Finding the share of Co replaced by Ir at which MnCoSi (Pnma) reaches a target lattice parameter b

The task is to bring the lattice parameter b of MnCoSi (Pnma) to 3.665 Å, within 0.010 Å, by changing the share of Co replaced by Ir. Each run is an LDA calculation in VASP. Only a fixed set of settings can be used. These are 0, 25, 50, 75 and 100 %.

We begin with 25 % and obtain 3.615 Å.
This is too low. One run does not show which way to go, so we try 75 %. It gives 3.741 Å.
A linear estimate puts the target at about 45 %. We choose the nearest setting, 50 %. The run gives 3.665 Å.
The value matches 3.665 Å within the tolerance, and no further run is needed.